Which of 10 crystals of the CsCl type has a density of states near the Fermi level of 1.563 states/eV per atom, within 0.050 states/eV per atom? We calculated the density of states near the Fermi level for one candidate at a time with LDA in VASP. The geometries used here come from an earlier relaxation with PBEsol. The candidates with their known mean atomic mass:

\begin{tabular}{lr}
\hline
candidate & mean atomic mass (u) \\
\hline
AlCo & 42.96 \\
AlGa & 48.35 \\
TiRu & 74.47 \\
CoSi & 43.51 \\
MgAu & 110.64 \\
HfW & 181.17 \\
FeCo & 57.39 \\
FeRh & 79.38 \\
AgRu & 104.47 \\
MnW & 119.39 \\
\hline
\end{tabular}

The choice is guided by earlier results for crystals of the CsCl type: in these, a higher mean atomic mass usually comes with a higher density of states near the Fermi level. Starting with FeRh, we obtain 1.227 states/eV per atom. Below the target, hence a higher mean atomic mass: AgRu, with 104.47 u, gives 1.443 states/eV per atom. A linear estimate from the last two points suggests a mean atomic mass near 118.41 u. The closest remaining candidate is MnW, at 119.39 u, giving 1.541 states/eV per atom. This meets the target of 1.563 states/eV per atom, so it is the crystal in question.